We have 9 crystals of space group R-3m to choose from. We want one with a minimum direct gap of 2.09 eV, give or take 0.20 eV. Each candidate is calculated in turn with PBE0@PBE in GPAW 26.7.0. Before these calculations, the structures had been relaxed with PBEsol. For each candidate we already know the mean atomic mass. The table lists it.

```
candidate  mean atomic mass (u)
RbLaSe2                   95.58
Na2HCl                    20.61
KTlO2                     68.87
NaLaSe2                   79.96
RbNaF2                    36.61
KLaSe2                    83.99
B6Sb                      26.66
YInN2                     57.94
MgPbSe2                   97.36
```

Earlier results for crystals of space group R-3m show that those with a higher mean atomic mass mostly have a smaller minimum direct gap. We use this to guide the choice.

The first candidate is Na2HCl. Its minimum direct gap comes out as 5.91 eV. This is too high, so we go to a crystal with a higher mean atomic mass. That is NaLaSe2, with 79.96 u. Its result is 4.24 eV. The result is too high. We move to a higher mean atomic mass and take RbLaSe2 (95.58 u). It gives 4.15 eV. We are above the target. So we look for a higher mean atomic mass. MgPbSe2, at 97.36 u, gives 1.88 eV. After four runs, the search stops here without a match. The results so far, read together with the rule that guided the search, put the wanted mean atomic mass between 95.58 u and 97.36 u. None of the untried candidates falls in that range. The closest result was for MgPbSe2, at 1.88 eV.